The aim here is to find, among 11 crystals of space group Pmm2, one with a maximum zone-centre phonon frequency without LO shift of 542.2 cm⁻¹ to within 10.0 cm⁻¹. Each candidate gets its own PBE+D3(BJ) calculation in VASP 6.6.1, one after the other.

For each candidate, the bulk modulus is known from calculations done before. The values are:

```
candidate   bulk modulus (GPa)
Al2Se2BrCl                  30
HfTiN2Cl2                   46
Ti2IBrN2                    47
In2BrClO2                   33
ZnSn3O4                     31
ZnCdI2Br2                   15
ZnSn5O6                     37
SrHgPBr                     24
MgCdI2Br2                   14
Ti2BrN2Cl                   47
ZrTiN2Cl2                   44
```

Earlier results for crystals of space group Pmm2 show that those with a higher bulk modulus mostly have a higher maximum zone-centre phonon frequency without LO shift. We use this to guide the choice. Our first calculation, for ZrTiN2Cl2, gives 680.6 cm⁻¹. The value is too high, so we went for In2BrClO2, which has a lower bulk modulus of 33 GPa. It gives 604.3 cm⁻¹. A linear estimate from the last two results points to a bulk modulus near 24 GPa. The nearest remaining candidate is SrHgPBr (24 GPa), which gives 328.0 cm⁻¹. From the last two points, a straight line suggests a bulk modulus of about 31 GPa. We picked ZnSn3O4, the closest remaining candidate at 31 GPa, and got 536.5 cm⁻¹. With that, we have found the crystal we wanted, and no further candidates need checking.